Finding the pressure that gives YTlAu2 (Heusler) a chosen Fermi velocity

The aim is to find the pressure giving YTlAu2 (Heusler) a Fermi velocity of 9.025 ×10⁵ m/s, accurate to 0.006 ×10⁵ m/s. Each run is an r2SCAN calculation in VASP. The runs are restricted to 0, 0.5, 1 and 1.5 GPa. No other settings can be used.

The first run, at 0 GPa, gives 8.901 ×10⁵ m/s. The first setting tried sits at the edge of the range, and the result was too low. Only settings on one side are left to try. 1 GPa comes next and yields 8.982 ×10⁵ m/s. From a straight line through the last two runs, the target should lie near 1.53 GPa. A run at 1.5 GPa, the nearest setting on offer, gives 9.025 ×10⁵ m/s. The result lies within the tolerance, which ends the search after three runs.